Tuning the lattice parameter c of LaAu (Cmcm) by pressure

We search for the pressure that brings the lattice parameter c of LaAu (Cmcm) to 4.856 Å. The tolerance is 0.002 Å. All runs use SevenNet-l3i5 in SevenNet. We can run at 0, 0.5, 1 and 2 GPa. No other settings are possible.

At 2 GPa, the first run yields 4.822 Å.
The value so far is too low. We know that pressure usually shortens the lattice parameters. This points to 0.5 GPa as the next setting. It gives 4.847 Å.
A straight line through the last two runs reaches the target at about -0.04 GPa. The nearest available setting is 0 GPa. It gives 4.856 Å.
With 4.856 Å at 0 GPa, the target is met after three runs.

The table below lists all runs in the order they were made.

```
pressure (GPa)  c (Å)
2               4.822
0.5             4.847
0               4.856
```